Which pressure gives Cu2O (Pn-3m) a change in volume per atom of -5.2 %, to within 0.5 %? We find out by calculating with PBEsol in Quantum ESPRESSO 7.5. We can only run calculations at 5, 10, 15 and 20 GPa, so those are the settings we have to work with.

Running first at 20 GPa, we get -10.9 %. Starting at an end of the range, we get a value that is too low. That leaves one direction to search in. 15 GPa comes next and gives -8.8 %. We take a linear estimate through the last two runs: about 6.4 GPa. The nearest available setting, 5 GPa, gives -3.5 %. The linear estimate from the last two runs puts the target at about 8.2 GPa. So we go to 10 GPa, the nearest setting we have, which gives -6.2 %. Between 5 GPa and 10 GPa there is no other setting, and the target of -5.2 % lies between their results. Neither is within the tolerance, so we report the closer one, 10 GPa, with -6.2 %. Linear interpolation puts the target at about 8.1 GPa.

Below, the runs appear in the order we made them, each one as described above.

| pressure (GPa) | change in volume (%) |
|---|---|
| 20 | -10.9 |
| 15 | -8.8 |
| 5 | -3.5 |
| 10 | -6.2 |